Finding the pressure that gives AlInAsP (Pmm2) a chosen band gap

What pressure brings the band gap of AlInAsP (Pmm2) to 1.458 eV? We accept anything within 0.010 eV and find it with G0W0@PBE calculations in ABINIT. One thing to keep in mind is that the structures were relaxed with PBE before these calculations were done. The list of possible settings is short: 0, 0.5, 1 and 2 GPa. Nothing outside that list can be run.

The first run is at 0 GPa, and it gives 1.401 eV. Starting at the edge of the available settings gave a value below what we want. Nothing lies past that edge, so the search can only continue inward, with 0.5 GPa. That run gives 1.459 eV. Close enough, so no further runs are needed. If we interpolate between the runs, we would hit exactly 1.458 eV at about 0.491 GPa.